The search determines the biaxial strain in the (001) plane at which the mean nearest-neighbour distance of ZnHgTeS (Pmm2) reaches 2.5123 Å to within 0.0009 Å, using PBE calculations in SIESTA. The computed data cover only the settings -0.8, 0, +0.8 and +1.6 %.

Run one, at 0 %, gives 2.5183 Å. The result is too high, and because stretching a crystal usually moves its atoms apart, the correction points toward -0.8 %. The run there gives 2.5122 Å. As this lies within the tolerance, no further runs are needed. The search took two runs. Interpolation between the runs places the exact value of 2.5123 Å at about -0.787 %.